The question considered here is at which strain along [100] under uniaxial stress the mean nearest-neighbour distance of Au4Pb2SbP3 (Cm) reaches 2.4264 Å, to within 0.0010 Å. It is answered by calculations with PBEsol in VASP 6.6.1. Calculations can be performed only at the following settings: -2, -1, 0, +1 and +2 %.

At 0 %, the starting point, the result is 2.4308 Å. The value obtained so far is too high. Since stretching a crystal usually moves its atoms apart, the next run is made at -2 %, which gives 2.4222 Å.

Drawing a straight line through the two most recent results, one expects the target at roughly -1.0 %. At -1 %, the nearest setting to this, the value is 2.4262 Å. This value lies within the tolerance, so no further runs are needed.